### Screening crystals of space group P-6m2 that contain nitrogen for a chosen bulk modulus

Among 13 crystals of space group P-6m2 that contain nitrogen, I looked for one with a bulk modulus of 351.3 GPa (within 10.0 GPa), calculating the candidates one after another with PBEsol in VASP 6.6.1. The table below lists the volume per atom for each candidate, taken from earlier calculations.

| candidate | volume per atom (Å³) |
|---|---|
| WMo3N4 | 9.89 |
| YNbSN2 | 14.53 |
| HfW5N6 | 10.26 |
| NbMoN2 | 10.27 |
| Zr2TiNbN4 | 10.81 |
| Cd3N | 17.48 |
| Ti2BrN | 13.17 |
| W2Mo3N5 | 10.00 |
| TiMo2CN2 | 9.83 |
| WN2 | 9.45 |
| NbMo3N4 | 10.02 |
| Sc5GaN6 | 12.85 |
| HfV5N6 | 8.83 |

The choice of candidates is guided by earlier results for crystals of space group P-6m2 that contain nitrogen, in which a larger volume per atom has mostly gone together with a lower bulk modulus.

Starting with WN2, the calculation gives 379.0 GPa. As the result lies above the target, the search continues with NbMo3N4, where the volume per atom is larger at 10.02 Å³, and obtains 368.8 GPa. The last two results, joined by a straight line, suggest a volume per atom of about 11.00 Å³. That makes Zr2TiNbN4 the next choice, with 10.81 Å³, and it returns 284.7 GPa. From a straight line through the last two points, the target should lie at a volume per atom of around 10.18 Å³. HfW5N6, at 10.26 Å³, is the closest of those left and gives 367.9 GPa. A straight line through the last two results puts the target at a volume per atom of about 10.37 Å³. Of the remaining candidates, NbMoN2 comes closest at 10.27 Å³, and it gives 354.5 GPa. Since this meets the target value 351.3 GPa, the search is finished.